## How biaxial strain in the (100) plane controls the mean nearest-neighbour distance of Pt2Si (I4/mmm)

Calculations in GPAW 26.7.0 with PBEsol are used here. They should find the biaxial strain in the (100) plane at which Pt2Si (I4/mmm) reaches a mean nearest-neighbour distance of 2.4531 Å, within 0.0007 Å. The choice of settings is fixed. Calculations can be done at 0, +1.2, +2.4 and +3.6 %, and at no other values.

At 0 %, the first run gives 2.4676 Å. At the end of the range, the first run gave a value that is too high. That leaves settings on one side only. Next is +1.2 %, which gives 2.4624 Å. Draw a straight line through the last two results. It hits the target at about +3.3 %. We run the nearest setting, +3.6 %, and get 2.4527 Å. That is close enough to 2.4531 Å. The search stops after three runs.